# Searching over the biaxial strain in the (001) plane to reach a target volume per atom for Mg2C3 (Pnnm)

We searched for the biaxial strain in the (001) plane at which Mg2C3 (Pnnm) had a volume per atom of 12.343 Å³, allowing a deviation of 0.020 Å³. All runs used r2SCAN in the unnamed code. We restricted ourselves to -3.6, -2.4, -1.2 and 0 %, because no calculations could be carried out at any other setting.

We began with a run at 0 %, which gave 12.527 Å³. We were too high at this stage. Since stretching a crystal usually gives it more volume, we moved to -2.4 %, on the side that should correct this. That run gave 12.198 Å³. From the last two points, a straight line gave about -1.3 % for the target. The nearest available setting was -1.2 %. It gave 12.355 Å³. That was close enough, and the search ended here.